Which of 11 crystals that contain germanium had an effective electron mass of 0.12 mₑ, within 0.02 mₑ? To find out, we calculated the effective electron mass of one candidate at a time, using PBE in CP2K 2026.2. Before starting, we collected the minimum direct gap of every candidate from earlier calculations, as shown in the following table.

| candidate | minimum direct gap (eV) |
|---|---|
| ZnGeN2 (R-3m) | 0.861 |
| SiGe2SnS5 (Cm) | 1.140 |
| ZrHfGe2O8 (I-4m2) | 3.957 |
| ZrSi2GeO8 (P3) | 4.379 |
| Zr3Ge3N8 (R3) | 1.296 |
| Si2GeSnO8 (R3m) | 2.891 |
| Sc4GeO8 (C2/m) | 3.395 |
| GePbTeS (Pmmn) | 0.306 |
| Ge2O3 (P2_1/c) | 1.917 |
| HfGePb2N4 (Cm) | 2.319 |
| Si4GeSnO12 (C2) | 3.635 |

From earlier results we knew that, for crystals that contain germanium, the effective electron mass mostly rose with the minimum direct gap. So when we needed a larger effective electron mass, we looked at candidates with a larger minimum direct gap.

As the first candidate we took Ge2O3. The result was 0.93 mₑ. This was too high, so next we chose a crystal with a smaller minimum direct gap: GePbTeS, whose minimum direct gap is 0.306 eV. It gave 0.13 mₑ. This crystal met the target of 0.12 mₑ within the tolerance, so we stopped.